# Crystals of three elements screened for a wanted band gap

Among 12 crystals of three elements, we looked for a band gap of 1.109 eV, within 0.200 eV. The band gap was computed with HSE06 in VASP for one candidate at a time. All structures were first relaxed with PBE. The known mean atomic mass of every candidate is listed below.

```
candidate	structure	mean atomic mass (u)
SnSiO4	I-4	35
CsTlI3	Fm-3m	144
Ge7SnPb4	Cm	121
CdPbSe2	R-3m	119
LaCeBr6	P-6	95
Al2AsP	Cm	40
Na2NiF6	Fm-3m	24
La2TeO6	R-3	56
Si2SnC	Pmn2_1	47
LaGaSe3	R3c	89
Zn5TeSe4	I-4m2	77
ScAl3O6	P-3m1	22
```

We guided the choice by a trend seen in earlier results for crystals of three elements. Those with a higher mean atomic mass mostly show a smaller band gap.

For LaCeBr6, the first candidate, the band gap is 3.951 eV. The value is too high. The next candidate, Ge7SnPb4, has a higher mean atomic mass of 121 u and gives 0.000 eV. A straight line through the last two results points to a mean atomic mass near 114 u. The nearest candidate left is CdPbSe2 (119 u), and it gives 1.020 eV. It is therefore the crystal we were looking for. The search took three runs.